Volume per atom of Y2C3N6 (C2/m) as a function of biaxial strain in the (001) plane

For Y2C3N6 (C2/m), we look for the biaxial strain in the (001) plane that gives a volume per atom of 11.16 Å³ within 0.04 Å³. The volume per atom is calculated with LDA, using CP2K. Runs can be done at -4.5, -3, -1.5 and 0 %, and at no other setting.

The first run, at 0 %, gives 12.05 Å³. The next run uses -1.5 % and gives 11.76 Å³. This choice follows from two facts: the value so far is too high, and stretching a crystal usually gives it more volume. The linear estimate from the last two runs is about -4.6 %. At -4.5 %, the nearest available setting, the result is 11.19 Å³. This is within the tolerance, so the search ends.